**Candidate search for a given band gap among crystals of four elements**

Search among 13 crystals of four elements for a band gap of 2.1 eV, within 0.1 eV. Method: PBEsol in GPAW, one candidate per run.

For each candidate, the formation energy is already available from earlier calculations. Values are listed below.

| candidate | formation energy (eV/atom) |
|---|---|
| MgScNO (P4/mmm) | −2.35 |
| NbSbCS (Imm2) | −0.06 |
| Sc2AlIn3N6 (C2/m) | −0.74 |
| BaSrP2O6 (Cm) | −2.40 |
| CoCuSi2As2 (R3m) | −0.03 |
| Co2NiRuSi8 (Cm) | −0.49 |
| TiSiAs2O (Cm) | −0.93 |
| ScAlIn2As4 (P3m1) | −0.37 |
| In2CdSiAs4 (I-42m) | −0.15 |
| SrZnAsF (P4/nmm) | −1.90 |
| Al2Ni3Cu2Rh (Fmm2) | −0.26 |
| TiRuCN (P4/mmm) | −0.25 |
| HfTi2Pb3O9 (Cm) | −2.42 |

Among crystals of four elements, a higher formation energy mostly goes with a smaller band gap, according to earlier results. The search uses this. Starting with Co2NiRuSi8, the calculation gives 0.0 eV. That is too low. Next comes a crystal with a lower formation energy: HfTi2Pb3O9, at −2.42 eV/atom. It gives 2.1 eV. This crystal satisfies the search for 2.1 eV. Total: two runs.